The band gap of Na3LiS4 (P-3m1) as a function of biaxial strain in the (0001) plane: search for the target value

The biaxial strain in the (0001) plane at which the band gap of Na3LiS4 (P-3m1) reaches 2.636 eV within 0.008 eV is sought. It is determined by mBJ calculations with VASP. Relaxation of the crystal structures had been carried out with LDA in advance. Runs are restricted to -2.4, -1.2, 0, +1.2 and +2.4 %, and no other settings can be used.

Starting at +1.2 %, the result is 2.620 eV.

The value is too low. To find which way to go, a run at -1.2 % is made, giving 2.475 eV.

This moved away from the target, so the next run is made at +2.4 % on the other side, yielding 2.659 eV.

The search ends without a match. The results for +1.2 % and +2.4 %, which are adjacent settings, bracket 2.636 eV, yet both fall outside the tolerance. +1.2 % comes closest, at 2.620 eV. Linear interpolation places the target at roughly +1.7 %.

The runs are summarised in the following table, in order of execution.

| strain (%) | band gap (eV) |
|---|---|
| 1.2 | 2.620 |
| -1.2 | 2.475 |
| 2.4 | 2.659 |